Which of 12 crystals of three elements has a maximum zone-centre phonon frequency without LO shift of 452 cm⁻¹, within 6 cm⁻¹? The maximum zone-centre phonon frequency without LO shift is calculated with Stillinger-Weber in LAMMPS, one candidate at a time. Values of the volume per atom for all candidates, known from earlier calculations, are given here.

| candidate | structure | volume per atom (Å³) |
|---|---|---|
| ZnCdTe2 | P-4m2 | 31.054 |
| Hg5Te4S | Imm2 | 31.720 |
| Zn3HgSe4 | P-4m2 | 24.036 |
| ZnCd3S4 | P-43m | 23.538 |
| Cd4TeS3 | P3m1 | 26.872 |
| ZnHg3S4 | Cm | 23.735 |
| CdHg4S5 | Imm2 | 25.071 |
| Cd2TeS | R3m | 29.126 |
| ZnCd3Se4 | Cm | 26.383 |
| ZnCd2Te3 | Cm | 32.009 |
| Zn2HgS3 | P6_3mc | 21.465 |
| Cd5HgSe6 | P3m1 | 27.758 |

Within crystals of three elements, the maximum zone-centre phonon frequency without LO shift has mostly been lower where the volume per atom is larger, according to earlier results. This rule, limited to crystals of three elements, steers the choice of candidates. We begin with CdHg4S5. Its maximum zone-centre phonon frequency without LO shift comes out as 360 cm⁻¹. The value is too low. A smaller volume per atom should help, so ZnCd3S4 (23.538 Å³) is next. Its result is 417 cm⁻¹. Joining the last two results by a straight line, the target falls at a volume per atom of roughly 22.597 Å³. Among those left, Zn2HgS3 with 21.465 Å³ is nearest, and its result is 456 cm⁻¹. That is within the tolerance of the target, and this crystal is the one we wanted.